**Determination of the biaxial strain in the (010) plane giving a set volume per atom for TiWO5 (Amm2)**

Task: find the biaxial strain in the (010) plane at which TiWO5 (Amm2) has a volume per atom of 12.831 Å³ (tolerance 0.030 Å³). Method: SevenNet-l3i5, in SevenNet. Only the settings -3, -2, -1 and 0 % are available for calculation.

Starting at 0 %: 13.419 Å³. Result so far: too high. Known relation: stretching a crystal usually gives it more volume. Next setting accordingly: -2 %. Value: 13.017 Å³. The linear estimate is about -2.9 %, and the nearest setting available is -3 %. It gives 12.814 Å³. This is within the tolerance, and the search ends.

Summary of runs in the sequence carried out:

```
strain (%)	volume per atom (Å³)
0	13.419
-2	13.017
-3	12.814
```